This search targets a mean nearest-neighbour distance of 2.5564 Å (within 0.0009 Å) for ZnSnAs2 (I-42d), varying the biaxial strain in the (001) plane. All runs use optPBE-vdW in VASP. Runs can be performed at -1, -0.5, 0, +0.5 and +1 %, but not at any intermediate setting.

A first run at 0 % gives 2.5514 Å. Because stretching a crystal usually moves its atoms apart, a value that is too low points toward +1 %. That run gives 2.5608 Å. The last two runs suggest, on a straight line, a setting of about +0.53 %. We use +0.5 % and get 2.5560 Å. The result falls within the tolerance, and no further runs are needed.